At which strain along [0001] under uniaxial stress does the volume per atom of Zr3Si3N8 (R3) reach 11.96 Å³, within 0.01 Å³? Calculations with SevenNet-l3i5 in SevenNet answer this. The calculations are limited to -0.8, 0, +0.8 and +1.6 %.

The first run, at 0 %, gives 11.91 Å³.
With the value too low and given that stretching a crystal usually gives it more volume, the search continues at +1.6 %: 12.01 Å³.
A linear estimate from the last two runs puts the target at about +0.80 %, so we run the closest setting, +0.8 %, and get 11.96 Å³.
That is within tolerance, so no further run is needed. The search took three runs.